**Adjusting biaxial strain in the (001) plane to reach a target volume per atom in Fe2CoO4 (spinel)**

The aim is to find the biaxial strain in the (001) plane that brings the volume per atom of Fe2CoO4 (spinel) to 9.18 Å³, to within 0.01 Å³. Each run is a calculation with PBEsol in GPAW. Calculations are available only at -3, -2, -1 and 0 %.

The calculation at 0 %, the first in the series, gives 9.30 Å³. The value found up to this point is too high. Stretching a crystal usually gives it more volume, so the search moves to -2 %, where the result is 9.18 Å³. The target is reached within the tolerance, and the search finishes here.